## Worked example: which of the crystals that contain zirconium has the wanted Young's modulus

There are 10 candidates, all of them crystals that contain zirconium. We want one with a Young's modulus of 117 GPa, accurate to 10 GPa. The calculations use PET-OMAD-S, run in UPET.

The table lists the formation energy of each candidate. These values come from earlier calculations.

```
candidate	structure	formation energy (eV/atom)
ZrHf3Ga2	Fmm2	-0.4604
ZrSi2Ge3	Cm	-0.0345
ZrHf3C4	Pm-3m	-0.9889
ZrSiSe	P4/nmm	-1.1864
ZrAg	P4/nmm	-0.1482
ZrTaGe2	Pmmm	-0.3795
Zr3Cu2Rh	Cmmm	-0.3389
Zr5Hf	P6/mmm	-0.0181
Zr3Pd5	P4/mmm	-0.7520
ZrTiC2	Pmmn	-0.8683
```

Earlier results give us a guide for crystals that contain zirconium. In them, the formation energy and the Young's modulus mostly move in opposite directions. So a higher formation energy points to a lower Young's modulus. A first calculation for ZrHf3C4 yields a Young's modulus of 373 GPa. We are above the target. We therefore move to a higher formation energy. The candidate ZrSi2Ge3 has −0.0345 eV/atom and gives 78 GPa. A linear estimate from the last two results suggests a formation energy of about −0.1607 eV/atom. Among those left, ZrAg is nearest, at −0.1482 eV/atom. Its result is 119 GPa. The value matches the target within the tolerance. This crystal is the one sought, found after three runs.